Selecting from crystals of three elements by their maximum zone-centre phonon frequency without LO shift

Using PET-OMAD-S in UPET, we calculate the maximum zone-centre phonon frequency without LO shift of 11 crystals of three elements one at a time until one comes to 364 cm⁻¹, within 20 cm⁻¹. The following table summarises what earlier calculations tell us about the volume per atom of each candidate.

```
candidate	structure	volume per atom (Å³)
Ga2BSb3	P3m1	24.7
TaGe2Pb	P-4m2	28.4
Hf3Si5C8	P-4	12.2
TaNbMo2	P4/mmm	16.3
TaMoN	I-4m2	12.3
GaAl3As4	I-42m	22.9
InAg3Se2	Pmmm	25.1
Sc3SnC	Pm-3m	18.0
AuPdSn8	C222	24.1
BaTiO3	cubic perovskite	12.6
HfW3Si8	Cmmm	13.9
```

Within crystals of three elements, earlier results show the volumes per atom and maximum zone-centre phonon frequencies without LO shift mostly moving in opposite directions, with a larger volume per atom usually meaning a lower maximum zone-centre phonon frequency without LO shift. This is what guides our choice.

Our first choice is Hf3Si5C8. Its maximum zone-centre phonon frequency without LO shift is 788 cm⁻¹. The value is too high. InAg3Se2 has a larger volume per atom, namely 25.1 Å³, so it comes next, giving 206 cm⁻¹. Drawing a straight line through the last two points, we expect the target at a volume per atom of roughly 21.6 Å³. GaAl3As4, with 22.9 Å³, is nearest among those left. Its result is 362 cm⁻¹. So this is the crystal in question, and no further candidates need to be checked.